## A target band gap among crystals that contain gallium

Which of these 11 crystals that contain gallium has a band gap of 0.47 eV, within 0.03 eV? We find out by calculating one candidate after another with LDA in Quantum ESPRESSO. The crystal structures were relaxed beforehand with HSE06, a different method from the one used here. The table lists the known mean atomic mass of each candidate.

```
candidate   structure  mean atomic mass (u)
Ga2SiS          I-42d                 49.90
AlGaCu2Te4        I-4                 91.77
AlGaCu2Se4        I-4                 67.46
GaCuSe2         I-42d                 72.80
AgGaS2           P3m1                 60.43
Ga2GeS          I-42d                 61.03
Sc2GaN3          C2/c                 33.61
Ga4SiGeS2         I-4                 55.47
AlGaAg2S4        P3m1                 55.09
GaInCu2S4         I-4                 54.98
GaCuTe2         I-42d                 97.12
```

Earlier results for crystals that contain gallium show that those with a higher mean atomic mass mostly have a smaller band gap. That guides the choice here. The first crystal calculated is AlGaAg2S4. Result: 0.86 eV. Too high, so we go to a higher mean atomic mass: GaCuSe2 (72.80 u), which gives 0.00 eV. On a straight line through the last two points, the target needs a mean atomic mass of roughly 63.12 u. Nearest among those left: Ga2GeS, at 61.03 u. It gives 0.46 eV. That fits, so the search stops with this crystal after three runs.